The aim is to find, among 12 crystals that contain oxygen, a crystal whose density is 12.83 g/cm³, to within 0.20 g/cm³. Candidates are calculated one after the other using PBEsol+D3(BJ) in Quantum ESPRESSO 7.5.

Below is the mean atomic mass of each candidate, known beforehand.

```json
[
  {"candidate": "InCuO2 (R-3m)", "mean atomic mass (u)": 52.59},
  {"candidate": "CuO (P3_221)", "mean atomic mass (u)": 39.77},
  {"candidate": "Cd4SiGeO8 (P3m1)", "mean atomic mass (u)": 48.45},
  {"candidate": "SiO2 (Ama2)", "mean atomic mass (u)": 20.03},
  {"candidate": "N2O (Pnma)", "mean atomic mass (u)": 14.67},
  {"candidate": "MgO (rock salt)", "mean atomic mass (u)": 20.15},
  {"candidate": "Mg4SiGeO8 (P3m1)", "mean atomic mass (u)": 23.28},
  {"candidate": "HgO (I4/mmm)", "mean atomic mass (u)": 108.29},
  {"candidate": "BPO4 (I-4)", "mean atomic mass (u)": 17.63},
  {"candidate": "CaCuO2 (P4/mmm)", "mean atomic mass (u)": 33.91},
  {"candidate": "K3ClO (Pm-3m)", "mean atomic mass (u)": 33.75},
  {"candidate": "SiO2 (P6_222)", "mean atomic mass (u)": 20.03}
]
```

Earlier results for crystals that contain oxygen show that those with a higher mean atomic mass mostly have a higher density, which helps guide the choice.

A first calculation for SiO2 (Ama2) yields a density of 2.27 g/cm³. Since the result is below the target, a crystal with a higher mean atomic mass comes next. HgO, at 108.29 u, gives 12.95 g/cm³. This crystal is within the tolerance, and the search is complete.